**Matching the lattice parameter b of TaWMo2P4 (Pmm2) to a target value through the share of P replaced by B**

The share of P replaced by B at which the lattice parameter b of TaWMo2P4 (Pmm2) reaches 3.174 Å, within 0.003 Å, is sought by calculations with PET-OMAD-S in UPET. Calculations are available for 0, 6.25, 12.5 and 25 % only.

The search is started at 6.25 %, which gives 3.199 Å. The value is too high. Since one run does not show which way to go, a second run is made at 25 %, giving 3.157 Å. The target is estimated at about 17.4 % by a straight line through the last two points. A run at 12.5 %, the nearest available setting, gives 3.176 Å. With this, the tolerance is satisfied. In total, three runs were made.